Sought is the biaxial strain in the (001) plane that brings the volume per atom of ZrTiO4 (I-4m2) to 13.237 Å³, to within 0.010 Å³, as calculated with PET-OMat-S in UPET 0.3.1. The setting must be one of -1, 0, +1 and +2 %, as no other runs are possible.

At 0 %, the first run gives 13.144 Å³. Here the value is too low. It is known that stretching a crystal usually gives it more volume, so +1 % is chosen next. The run gives 13.242 Å³.

The search therefore ends here, after two runs, with a result close enough to 13.237 Å³. An interpolation between the runs puts exactly 13.237 Å³ at about +0.95 %.